Strain along [111] under uniaxial stress required for a chosen Debye temperature in Be2C (antifluorite)

We looked for the strain along [111] under uniaxial stress that brings the Debye temperature of Be2C (antifluorite) to 1671 K (tolerance 2 K), calculating with PBEsol in Quantum ESPRESSO 7.5. Only -0.8, 0, +0.8 and +1.6 % can be used as settings for the runs.

At +1.6 % the result is 1666 K.

The opening run used the end setting and fell short. Only one side of the range is left to try, so the next run uses +0.8 %, giving 1678 K. No available setting hits 1671 K closely enough. It sits between the values for the neighbouring settings +0.8 % and +1.6 %, with +1.6 % the closer at 1666 K. A linear estimate between the two reaches the target at about +1.27 %.